We seek the strain along [010] under uniaxial stress at which ZrTa2W3C6 (Cm) attains a uniaxial stress of 3.288 GPa to within 0.600 GPa, determining it through PET-OMat-S calculations in UPET 0.3.1. Only the settings -1.6, -0.8, +0.8 and +1.6 % are accessible to the calculations, which restricts the comparison to these points.

The first run, at -0.8 %, gives -3.007 GPa.

The result so far was too low, and since more stretching needs more tensile stress, the next run used +0.8 %, which gave 3.266 GPa.

As this result falls within the tolerance around the target of 3.288 GPa, the search stopped at this point.